I searched 15 crystals of space group C2 for an effective electron mass of 0.169 mₑ, allowing 0.020 mₑ. The calculations were made with PBEsol in SIESTA, one candidate after another.

For each candidate, the band gap has been calculated previously and is given in the following table.

| candidate | band gap (eV) |
|---|---|
| Li4Al3GaO8 | 4.07 |
| ZnHg2Te3 | 0.30 |
| Hf3Si3N8 | 1.68 |
| ZnHgSiSe2S2 | 1.18 |
| ZnAl4CdSe8 | 2.15 |
| Zn2Ga3InTe8 | 1.01 |
| HfSi2Ge3N8 | 1.74 |
| ZnGa4CdSe8 | 1.37 |
| Mg2Ge2SbAs2P | 0.57 |
| ZnIn4CdSe8 | 0.85 |
| MgHfSi2O7 | 4.82 |
| YScSi2O7 | 4.75 |
| In2Ag2TeS3 | 0.31 |
| Zn2Cu4SiGeS8 | 1.04 |
| ScGa2InB4N8 | 2.50 |

For crystals of space group C2, earlier results indicate that the effective electron mass is mostly larger where the band gap is larger. The choice of candidates followed this.

The first calculation, for Zn2Ga3InTe8, gave 0.098 mₑ. The result being too low, the next candidate was ZnHgSiSe2S2, which has a larger band gap (1.18 eV). It gave 0.180 mₑ. This is the crystal I was looking for, so the search ends here.